### Matching a desired minimum direct gap within crystals of space group P3m1

A minimum direct gap of 0.63 eV, within 0.10 eV, was sought among 10 crystals of space group P3m1 by calculating one candidate at a time with RPBE in GPAW 26.7.0. Relaxation of the crystal structures had been carried out with PBEsol before these calculations.

The following table gives the known mean atomic mass of every candidate.

| candidate | mean atomic mass (u) |
|---|---|
| ScGaN2 | 36 |
| Zn4TeS3 | 61 |
| ZrHfTiO6 | 46 |
| ZrSi4C5 | 26 |
| Ga2InN3 | 49 |
| InAlN2 | 42 |
| ZrHfGeO6 | 49 |
| Mg4SiGeO8 | 23 |
| Sc2InN3 | 41 |
| GaAlN2 | 31 |

Among crystals of space group P3m1, a higher mean atomic mass has been found in earlier results to go mostly with a smaller minimum direct gap, and the choice of candidates was guided accordingly.

The search was begun with GaAlN2, for which 3.01 eV was obtained. A crystal with a higher mean atomic mass was needed after this high value, and Ga2InN3, at 49 u, was calculated, giving 0.53 eV. This crystal is thus the one that was looked for, and no further candidates were calculated.